Among 12 crystals of space group P4_2/mmc that contain oxygen, we looked for a crystal whose density came to 7.02 g/cm³, to within 0.06 g/cm³, running PBE in VASP for one candidate at a time.

For every candidate the mean atomic mass was on hand from the start, listed in the table below.

| candidate | mean atomic mass (u) |
|---|---|
| NiCu2O3 | 39 |
| BaNaZrBiO6 | 56 |
| SrTiSnPbO6 | 56 |
| TaO2F | 58 |
| BaSrHfNbO6 | 59 |
| NiO | 37 |
| BaTiSnPbO6 | 61 |
| FeO | 36 |
| PdO | 61 |
| BaCaLuAsO6 | 52 |
| CoO | 37 |
| CuO | 40 |

Among crystals of space group P4_2/mmc that contain oxygen, earlier results showed a higher mean atomic mass mostly going with a higher density, and that guided which candidate we picked.

1. The search began with NiO, at 6.17 g/cm³.
2. Since the result was below the target, we moved to a higher mean atomic mass and took BaCaLuAsO6 (52 u), which gave 6.62 g/cm³.
3. With the result below the target, we chose TaO2F, which had a higher mean atomic mass at 58 u, and got 6.26 g/cm³.
4. For TaO2F the value went the wrong way, which showed that mean atomic mass did not tell the whole story. The search continued. To bring the value up, the next pick had a higher mean atomic mass. It was BaTiSnPbO6, whose mean atomic mass was 61 u, and the result was 7.46 g/cm³.
5. The value was too high. Next came BaSrHfNbO6, a crystal with a lower mean atomic mass (59 u), and it gave 7.00 g/cm³.

That matched the target of 7.02 g/cm³, and the search ended after five runs.